**Change in volume per atom of Ti4Co7Ge6 (Im-3m) as a function of pressure**

The goal is the pressure at which Ti4Co7Ge6 (Im-3m) has a change in volume per atom of -3.4 %, to within 0.2 %. Runs use MACE-MPA-0 in MACE 0.3.16. Runs are restricted to 2, 4, 6 and 8 GPa, and no other settings can be requested.

The first run, at 8 GPa, gives -4.3 %. Since the first run already sat at the end of the range and fell short of the target, only settings on one side are left. Next is 6 GPa: -3.3 %. This meets the target of -3.4 % within tolerance, and the search ends after two runs in total.